Which of 10 crystals of space group Cm has an effective hole mass of 0.59 mₑ, within 0.03 mₑ? We calculate the effective hole mass one candidate at a time with PBEsol in GPAW. Below is the minimum direct gap of each candidate, as found in earlier calculations.

| candidate | minimum direct gap (eV) |
|---|---|
| MgZn5O6 | 1.048 |
| CsAuBr2Cl | 0.334 |
| Si3Ge2 | 0.761 |
| Sc2Al3InN6 | 1.950 |
| Cd6TeSe2S3 | 0.423 |
| NaLiY2Se4 | 1.402 |
| NaLiY2Te4 | 0.913 |
| Mg3Cd3Se2S4 | 0.572 |
| Mg3CdO4 | 1.498 |
| NaLiY2S4 | 1.718 |

Past results for crystals of space group Cm point the way: a larger minimum direct gap has mostly come with a larger effective hole mass, and the choice follows from that.

Our first calculation is for CsAuBr2Cl and gives 0.10 mₑ. Below the target. Si3Ge2 has a larger minimum direct gap, 0.761 eV, and gives 0.16 mₑ. That is too low, so a crystal with a larger minimum direct gap is next: MgZn5O6, whose minimum direct gap is 1.048 eV. It gives 0.58 mₑ. With that, the crystal we were after is found, after three runs.